## Crystals that contain bismuth screened by formation energy

Task: among 13 crystals that contain bismuth, find one with a formation energy of −2.61 eV/atom (tolerance 0.10 eV/atom). Method: PBE, in VASP, one candidate per run. Values of volume per atom from earlier calculations are as follows.

<table>
<tr><th>candidate</th><th>volume per atom (Å³)</th></tr>
<tr><td>ZnNiBi2 (P-3m1)</td><td>22.39</td></tr>
<tr><td>PrCoBi (Pnma)</td><td>23.12</td></tr>
<tr><td>Ca5V2Bi6 (Pbam)</td><td>31.52</td></tr>
<tr><td>AgBi2 (R-3m)</td><td>27.49</td></tr>
<tr><td>YScBi2O6 (P3m1)</td><td>14.20</td></tr>
<tr><td>MnCr4Bi2 (I4/mcm)</td><td>17.21</td></tr>
<tr><td>Y4NbBi2SbO14 (C2/m)</td><td>14.12</td></tr>
<tr><td>PdBi (P2_1/c)</td><td>21.93</td></tr>
<tr><td>GaInBiP (P3m1)</td><td>29.68</td></tr>
<tr><td>HgBiO2 (P6_3/mmc)</td><td>20.25</td></tr>
<tr><td>BaCaYBiO6 (F-43m)</td><td>15.89</td></tr>
<tr><td>BiSb (NiAs type)</td><td>33.21</td></tr>
<tr><td>CoRhBiAs (P3m1)</td><td>17.74</td></tr>
</table>

The choice is guided by earlier results for crystals that contain bismuth, in which those with a larger volume per atom mostly also have a higher formation energy.

First candidate: PdBi, with a formation energy of −0.29 eV/atom.

Too high, so a crystal with a smaller volume per atom is next: Y4NbBi2SbO14, with volume per atom 14.12 Å³. It gives −2.59 eV/atom.

This crystal is the one sought, and the search ends.